The task is to pick out, among 12 films that contain indium, one with an ionisation energy of 5.584 eV, within 0.050 eV. Each candidate is calculated in turn with LDA in SIESTA.

Previous calculations supply the starting point here, namely the mean nearest-neighbour distance of each candidate:

| candidate | crystal structure | film | mean nearest-neighbour distance (Å) |
|---|---|---|---|
| NbInO4(001) | P2/c | 5.1 Å | 1.90 |
| GaInSb2(11-20) | P3m1 | 11.1 Å | 2.67 |
| Al2Ga2In2As3P3(100) | – | 8 Å, P at the surface | 2.41 |
| InN(110) | zinc blende | 7.1 Å | 2.10 |
| AlGaInAs3(100) | – | 8 Å, As at the surface | 2.47 |
| InP(10-10) | wurtzite | 3.6 Å | 2.49 |
| GaInTeS(100) | Pmn2_1 | 8.2 Å | 2.58 |
| In2SbAs(110) | – | 9 Å, As at the surface | 2.70 |
| GaInTe5(100) | I-4 | 11.9 Å | 2.70 |
| ScInN2(110) | P4/mmm | 9.2 Å | 2.20 |
| GaInBiSb(11-20) | R3m | 9.1 Å | 2.72 |
| InSb(110) | zinc blende | 9.1 Å | 2.80 |

In earlier calculations on films that contain indium, a larger mean nearest-neighbour distance has mostly been accompanied by a lower ionisation energy, which gives the search a sensible direction.

The calculation begins with NbInO4(001) and returns 7.036 eV.

Since the value is above the target, the search moves to a crystal with a larger mean nearest-neighbour distance, namely AlGaInAs3(100) (2.47 Å), which gives 5.128 eV.

Following a straight line through the last two points leads to a mean nearest-neighbour distance of about 2.33 Å. The best match left is Al2Ga2In2As3P3(100), with 2.41 Å, and the calculation returns 5.264 eV.

On a linear estimate from the last two results, the target lies at a mean nearest-neighbour distance near 2.27 Å. ScInN2(110), with 2.20 Å, is the closest of the remaining crystals and gives 4.022 eV.

ScInN2(110) breaks the rule of thumb by moving away from the target, so more than the mean nearest-neighbour distance must be at work. The search continues nonetheless. Being too low, the result points towards a smaller mean nearest-neighbour distance, so InN(110) is tried next. Its mean nearest-neighbour distance is 2.10 Å, and it yields 5.551 eV.

That is within the tolerance, so this crystal is the one the search was looking for, found after five runs.